Finding a wanted heat capacity at 300 K among crystals that contain ruthenium

In this section I look among 15 crystals that contain ruthenium for one whose heat capacity at 300 K is 24.09 J/(K·mol of atoms), to within 0.10 J/(K·mol of atoms). Each candidate was calculated in turn with PBEsol, using VASP 6.6.1.

The following table summarises the mean nearest-neighbour distance of each candidate, taken from calculations carried out earlier.

| candidate | structure | mean nearest-neighbour distance (Å) |
|---|---|---|
| Sc4CuRu3 | Im-3m | 2.75 |
| TaRuN | P4/nmm | 2.12 |
| Al2NiRu | P4/mmm | 2.53 |
| ZrRuSb | half-Heusler | 2.72 |
| VRuSi | half-Heusler | 2.45 |
| V2RuW | Heusler | 2.61 |
| Ti3Ru2Os | P-3m1 | 2.64 |
| Nb2FeRuSb2 | P-4m2 | 2.58 |
| TiAlNiRu | P4mm | 2.55 |
| Al3CoNiRu | P4mm | 2.49 |
| LuRu | CsCl type | 2.85 |
| TiAlIrRu | F-43m | 2.61 |
| TiAlRu2 | P4/mmm | 2.60 |
| Al4RuOs3 | Im-3m | 2.59 |
| RuO2 | rutile | 1.93 |

To choose among the candidates, I rely on a trend seen in earlier results for crystals that contain ruthenium: where the mean nearest-neighbour distance is larger, the heat capacity at 300 K is mostly higher as well. The first candidate is TaRuN, with a heat capacity at 300 K of 21.34 J/(K·mol of atoms). This is too low, so I turned to a crystal with a larger mean nearest-neighbour distance: Al2NiRu, whose mean nearest-neighbour distance is 2.53 Å. It gives 22.63 J/(K·mol of atoms). The result is below the target. Moving to a larger mean nearest-neighbour distance, I took Sc4CuRu3, at 2.75 Å, which gives 24.09 J/(K·mol of atoms). This is the crystal I was looking for, so the search ends here, after three runs.